Among 12 films with (11-20) faces that contain nitrogen, one with an ionisation energy of 5.1 eV within 0.1 eV is the goal. We compute the ionisation energy candidate by candidate with PBEsol in Quantum ESPRESSO. The structures we use had previously been relaxed with a different method, PBE. The following table reports the band gap of each candidate as known from earlier calculations.

| candidate | crystal structure | film | band gap (eV) |
|---|---|---|---|
| Sr4HN2F(11-20) | – | 8 Å, H at the surface | 0.98 |
| GaAlN2(11-20) | P3m1 | 9.5 Å | 2.21 |
| Al2PN(11-20) | P3m1 | 8.7 Å | 1.05 |
| BN(11-20) | wurtzite | 7.7 Å | 3.91 |
| YAl3N4(11-20) | P3m1 | 8.2 Å | 2.12 |
| B2PN(11-20) | R3m | 8.7 Å | 0.18 |
| Sr4N2ClF(11-20) | – | 8 Å, Cl at the surface | 0.77 |
| Sr2NF(11-20) | – | 8 Å, F at the surface | 0.60 |
| Sr4BrN2F(11-20) | – | 8 Å, Br at the surface | 0.79 |
| AlBN2(11-20) | – | 9 Å, N at the surface | 2.44 |
| AlGaAsN(11-20) | R3m | 7.1 Å | 0.75 |
| AlN(11-20) | wurtzite | 11.0 Å | 2.92 |

Earlier results indicate that, within films with (11-20) faces that contain nitrogen, the ionisation energy is mostly higher where the band gap is larger. This trend guides the selection.

The first candidate is BN(11-20), and its ionisation energy is 6.7 eV. Since the value is too high, the search moves to AlN(11-20), whose band gap is smaller at 2.92 eV. Its result is 5.9 eV. From the last two results, a linear estimate places the target at a band gap of about 1.93 eV. We choose YAl3N4(11-20), whose band gap of 2.12 eV is nearest, and obtain 4.6 eV. The last two results, joined by a straight line, reach the target at a band gap of about 2.43 eV. Next comes AlBN2(11-20), the closest left at 2.44 eV, which gives 5.1 eV. This meets the target of 5.1 eV, so this crystal is the one sought.